The biaxial strain in the (001) plane at which the in-plane stress of TiH (P4_2/mmc) comes to -5.5 GPa, within 0.5 GPa, is sought. Calculations were performed with r2SCAN in VASP. No settings other than -2.4, -1.2, +1.2 and +2.4 % were considered in the calculations.

The first run, at +1.2 %, gives 2.2 GPa. The next run used -2.4 %, which gave -5.3 GPa. This setting was chosen on the side indicated by physics, since more stretching needs more tensile stress and the preceding value was too high. The deviation from the target is within the tolerance. The search was therefore closed.